At which pressure does the change in volume per atom of SrAl2PbO6 (P4/mmm) reach −8.896 %, to within 0.300 %? Calculations with PET-OMAD-S in UPET answer the question. The available runs cover 4, 8, 12 and 16 GPa and nothing in between.

At 12 GPa, the first calculation yields −7.193 %. The value is above the target. One point gives no direction, so we try 4 GPa next and get −2.824 %.

The last two results, joined by a straight line, suggest about 15.1 GPa. At 16 GPa, the nearest setting on offer, the value is −8.909 %. The value meets the target of −8.896 % within the tolerance. The search is complete after three runs.

All of the runs discussed above are gathered here in the order they were performed.

| pressure (GPa) | change in volume (%) |
|---|---|
| 12 | −7.193 |
| 4 | −2.824 |
| 16 | −8.909 |